# Selecting among films that contain gallium a crystal with a prescribed minimum direct gap

Using LDA in VASP, the minimum direct gap is calculated for one candidate after another, in order to find which of 17 films that contain gallium reaches 1.83 eV within 0.07 eV.

Earlier calculations provide the mean nearest-neighbour distance for every candidate, as shown below.

```
candidate          crystal structure                    film  mean nearest-neighbour distance (Å)
GaIn2P3(100)                    Imm2                   6.0 Å                               2.3927
GaCuSe2(110)                   I-42d                   5.9 Å                               2.3366
InGaZnO4(11-20)                  R3m                   6.6 Å                               1.9179
Al3GaSbAs3(010)                   Cm                  10.2 Å                               2.4496
Ga4BiSbP2(11-20)                   –  8 Å, Bi at the surface                               2.4051
GaP(10-10)                  wurtzite                   9.9 Å                               2.2937
GaBP2(11-20)                     R3m                   3.5 Å                               1.9643
AlGa2Sb3(11-20)                 P3m1                   4.3 Å                               2.5896
GaInO3(0001)                     R-3                  14.0 Å                               1.9693
GaPO4(110)                    C222_1                   4.8 Å                               1.5880
GaInSb2(11-20)                   R3m                   4.4 Å                               2.6333
LiGaO2(11-20)                   R-3m                   7.2 Å                               1.9105
GaAl3As4(010)                     Cm                   8.0 Å                               2.4097
Ga2In2As3P(11-20)                R3m                   6.1 Å                               2.4418
GaInSbAs(11-20)                  R3m                   4.3 Å                               2.4999
GaInBiAs(11-20)                 P3m1                   4.3 Å                               2.5020
AlGaSbAs(11-20)                  R3m                   8.3 Å                               2.4731
```

The choice is guided by earlier results for films that contain gallium: where the mean nearest-neighbour distance is larger, the minimum direct gap mostly takes a smaller value.

Starting with Ga4BiSbP2(11-20), the calculated minimum direct gap is 1.07 eV. Since the value is too low, a candidate with a smaller mean nearest-neighbour distance is chosen, namely GaP(10-10) (2.2937 Å). The calculation gives 1.37 eV. As the value falls short of the target, the next candidate should have a smaller mean nearest-neighbour distance. This is GaInO3(0001), at 1.9693 Å, which gives 1.83 eV. The result matches the target of 1.83 eV within the tolerance, so this crystal is the one looked for, found after three runs.